# Selecting from crystals that contain oxygen a crystal with a wanted volume per atom

Problem: 10 crystals that contain oxygen are candidates for a volume per atom of 12.17 Å³, within 0.30 Å³. We calculate them one by one with PBE in VASP.

The table below lists the mean atomic mass of each candidate, known in advance.

```json
[
  {"candidate": "Ba3ZrTiSnO9", "structure": "Amm2", "mean atomic mass (u)": 54.3},
  {"candidate": "RbLiBi2O4", "structure": "C2", "mean atomic mass (u)": 71.8},
  {"candidate": "MgCdSn2O4", "structure": "Imm2", "mean atomic mass (u)": 54.8},
  {"candidate": "YNbO4", "structure": "I-4m2", "mean atomic mass (u)": 41.0},
  {"candidate": "Ba2NbPbO6", "structure": "P4/mmm", "mean atomic mass (u)": 67.1},
  {"candidate": "NaLiTiCoO4", "structure": "Cm", "mean atomic mass (u)": 25.1},
  {"candidate": "Ca2TiTaO6", "structure": "P4/mmm", "mean atomic mass (u)": 40.5},
  {"candidate": "V2O3", "structure": "R-3m", "mean atomic mass (u)": 30.0},
  {"candidate": "BaYAg2O5", "structure": "P4/mmm", "mean atomic mass (u)": 58.0},
  {"candidate": "PbSb2O6", "structure": "P-31m", "mean atomic mass (u)": 60.7}
]
```

Earlier results for crystals that contain oxygen show mean atomic mass and volume per atom mostly rising together: a higher mean atomic mass, a larger volume per atom. The next candidate is chosen accordingly.

The search begins with RbLiBi2O4, giving 20.91 Å³.

To bring the value down, we choose a lower mean atomic mass. V2O3 has 30.0 u and gives 18.91 Å³.

This is too high, so a crystal with a lower mean atomic mass comes next: NaLiTiCoO4, with a mean atomic mass of 25.1 u. It gives 10.16 Å³.

After three runs, the search for 12.17 Å³ stops without a match. The results and the search rule require a mean atomic mass between 25.1 u and 30.0 u, and none of the remaining candidates lies in that interval. The nearest value found was 10.16 Å³, for NaLiTiCoO4.